Which strain along [100] under uniaxial stress brings SiGe3O8 (Immm) to the wanted minimum direct gap?

Our target is a minimum direct gap of 2.15 eV for SiGe3O8 (Immm), within 0.03 eV. We vary the strain along [100] under uniaxial stress and calculate each setting with PBE in GPAW. We restrict the search to -3.6, -2.4, -1.2 and 0 %, since the setup allows runs at these settings only.

The first result is 1.83 eV, at 0 %. At the outermost setting the first run gives a value that is too low. The remaining candidates all lie on one side, and the next run, with −2.4 %, gives 2.09 eV.

The direction is right and the step too small. We go on to −3.6 % and get 2.23 eV. The search ends without a match. Settings −3.6 % and −2.4 % are neighbours and enclose 2.15 eV, yet both miss the tolerance. Of the two, −2.4 % gives the closer value, 2.09 eV, and a linear estimate places the target near −2.9 %.